**Al2Ga3P5 (Cm): lattice parameter a as controlled by share of Ga replaced by In**

Target: a lattice parameter a of 6.69 Å ± 0.02 Å for Al2Ga3P5 (Cm). The setting varied is share of Ga replaced by In, and each run is a MACE-MPA-0+D3(BJ) calculation in MACE. The available settings are limited to 0, 33.3, 66.7, 83.3 and 100 %.

A first calculation at 66.7 % returns 6.89 Å. As the result exceeds the target and one run cannot indicate the way to go, a further calculation is done at 83.3 %, with a result of 6.96 Å. A straight line through the last two runs reaches the target at about 19 %. The nearest available setting is 33.3 %, which gives 6.80 Å. The last step went in the right direction but not far enough, so the next run is at 0 %, further on. It gives 6.68 Å. This meets the target within the tolerance, and the search finished after four runs. For exactly 6.69 Å, interpolation between runs gives a setting of about 2.8 %.

The table below lists every run described above, in the order in which they were carried out.

```
share replaced (%)  a (Å)
66.7                 6.89
83.3                 6.96
33.3                 6.80
0                    6.68
```